## A crystal of required minimum direct gap, sought among films with (001) faces

Candidates are drawn from 8 films with (001) faces, and for each in turn the minimum direct gap is calculated with r2SCAN in VASP. The aim is a value of 4.22 eV, within 0.10 eV.

The table below lists the mean nearest-neighbour distance for each candidate, taken from earlier calculations.

```
candidate,crystal structure,film,mean nearest-neighbour distance (Å)
MgGeO2(001),Pnma,5.0 Å,1.88
Pb3Se2S(001),Immm,19.2 Å,2.95
PtSbAs(001),P2_13,12.4 Å,2.52
InCl(001),Cmcm,9.0 Å,2.80
BaSe(001),rock salt,16.7 Å,3.28
MgTiO3(001),C2/m,12.7 Å,1.90
SrS(001),rock salt,17.9 Å,3.00
BaGeO3(001),P2_12_12_1,12.8 Å,1.92
```

The choice is guided by earlier results for films with (001) faces, in which a larger mean nearest-neighbour distance is mostly accompanied by a smaller minimum direct gap.

The search begins with InCl(001), which gives 2.30 eV.

With the result below the target, BaGeO3(001) follows, having a mean nearest-neighbour distance of 1.92 Å, which is smaller. Its result is 4.18 eV.

This crystal meets the target within the tolerance and is the one sought, found after two runs.